We vary the pressure for InTe (rock salt). The goal is a mean nearest-neighbour distance of 3.1225 Å, within 0.0040 Å. The calculations use PET-OMat-S in UPET 0.3.1. Only a fixed set of settings is available. These are 0, 1, 2, 3 and 4 GPa.

We start at 0 GPa. The result is 3.1463 Å. Our value is too high. It is known that pressure usually brings the atoms closer together. This points to 1 GPa as the next setting. With 1 GPa, the value is 3.1252 Å. This result matches 3.1225 Å within the tolerance. So the search is complete.